## Selecting the biaxial strain in the (001) plane for a given density in Ta5NbC6 (Pmmm)

The question considered here is which biaxial strain in the (001) plane brings the density of Ta5NbC6 (Pmmm) to 13.43 g/cm³, to within 0.06 g/cm³. It is answered by calculations in VASP 6.6.1 with PBE. Runs were possible at -3, -1.5, 0, +1.5 and +3 % only, and the discussion below is confined to these settings.

At 0 %, the initial calculation yields a value of 13.18 g/cm³. At −3 %, the calculation gives 13.75 g/cm³. This setting was selected because the preceding value was too low and because stretching a crystal usually lowers its density. Linear estimation from the two latest runs suggests a setting of about −1.3 %. The nearest available choice, −1.5 %, is calculated next and yields 13.46 g/cm³. This lies within the tolerance, and the search therefore ends after three runs.